The aim was a minimum direct gap of 2.625 eV for AlInO3 (R32), within 0.020 eV, by adjusting the biaxial strain in the (10-10) plane. All runs were LDA calculations in CP2K 2026.2. The structures had already been relaxed with PBEsol before any of these calculations. The set-up only allows runs at -2, -1, 0, +1 and +2 %, so I can't check any intermediate values.

I started at 0 %, which gave 2.743 eV. That is above the target. To see which way the value moves, a second run was needed, and at −2 % it gave 2.810 eV. Since the last step took the value further from the target, I switched to +2 %, on the other side, which gave 2.498 eV.

As the target is bracketed by the runs at 0 % and +2 %, I chose a point in between, +1 %, which gave 2.629 eV. That falls within the tolerance, so no further runs were needed. Exactly 2.625 eV would, by interpolation between the runs, correspond to about +1.03 %.